Target: a mean nearest-neighbour distance of 2.8543 Å for InSb (zinc blende), within 0.0008 Å. Variable: strain along [110] under uniaxial stress. Method: PBE in GPAW. Only the following settings are available: -2, -1, 0, +1 and +2 %.

The first run is at 0 %. It gives 2.8618 Å. Because stretching a crystal usually moves its atoms apart and the current value is too high, the next setting to try is -1 %. This yields 2.8547 Å. This lies within the tolerance. The search ends.